### Adjusting the biaxial strain in its plane to obtain a target ionisation energy for PbO (single layer)

Calculations with PBE in GPAW were used to establish the biaxial strain in its plane at which PbO (single layer) attained an ionisation energy of 4.58 eV, with a tolerance of 0.01 eV. The grid of settings comprised -0.5, 0, +0.5 and +1 % only.

A first calculation was made at +1 % and gave 4.53 eV.

The starting run was made at the end of the available range, and its value was too low. Only settings on one side were left, and 0 % was tried next. It gave 4.59 eV.

With this result inside the tolerance, the search ended.